Out of 11 crystals with the half-Heusler structure we seek one whose maximum zone-centre phonon frequency without LO shift is 324 cm⁻¹ to within 6 cm⁻¹, computing the maximum zone-centre phonon frequency without LO shift for one candidate at a time with PBEsol in CP2K. The bulk modulus of each candidate is known from earlier calculations and is listed in the table below.

| candidate | bulk modulus (GPa) |
|---|---|
| LuNiSb | 105.7 |
| NbFeBi | 158.1 |
| LuPdSb | 102.7 |
| HfPtSi | 178.4 |
| NbCoSi | 207.8 |
| TaPtSi | 203.0 |
| NbFeP | 226.5 |
| TiPdGe | 148.1 |
| PtMoSi | 205.5 |
| VCoSi | 210.8 |
| TaCoSi | 220.5 |

Earlier results for crystals with the half-Heusler structure show that those with a higher bulk modulus mostly have a higher maximum zone-centre phonon frequency without LO shift. This guides the choice of the next candidate.

The first candidate is LuNiSb, with a maximum zone-centre phonon frequency without LO shift of 199 cm⁻¹. The value is too low. We move to a higher bulk modulus and take TaPtSi (203.0 GPa), which gives 256 cm⁻¹. The value is too low, so the search turns to a higher bulk modulus: NbFeP, at 226.5 GPa, gives 327 cm⁻¹. The result matches the target of 324 cm⁻¹ within the tolerance, and this crystal is the one sought. The search ends after three runs.